# A target minimum direct gap among crystals of two elements

Below, 14 crystals of two elements are examined one at a time until one has a minimum direct gap within 0.20 eV of 3.21 eV. Each minimum direct gap is calculated with r2SCAN in GPAW 26.7.0. All crystal structures were first relaxed with r2SCAN+rVV10, and the calculations were then done on those structures.

The following table lists the known mean atomic mass of each candidate.

| candidate | structure | mean atomic mass (u) |
|---|---|---|
| PbSe | P6_3mc | 143.1 |
| BS | R-3m | 21.4 |
| GeO | P4/nmm | 44.3 |
| BN | zinc blende | 12.4 |
| InF | rock salt | 66.9 |
| HS | P4_12_12 | 16.5 |
| PbS | P6_3mc | 119.6 |
| SnS | Cmcm | 75.4 |
| BN | P-6m2 | 12.4 |
| MgC2 | rutile | 16.1 |
| GeSe | Pnma | 75.8 |
| MoBr6 | Im-3m | 82.2 |
| SnO | wurtzite | 67.4 |
| SnS | Pnma | 75.4 |

The choice is guided by what earlier results show for crystals of two elements: where the mean atomic mass is higher, the minimum direct gap is mostly smaller.

For the first candidate, HS, the minimum direct gap comes out as 3.97 eV. The value is too high, which points to a higher mean atomic mass. The next choice, GeO at 44.3 u, yields 2.20 eV. From a linear estimate based on the last two results, the target should lie at a mean atomic mass of roughly 28.4 u. We take BS, whose mean atomic mass of 21.4 u is nearest, and get 3.39 eV. That matches the target of 3.21 eV, so this crystal is the one sought.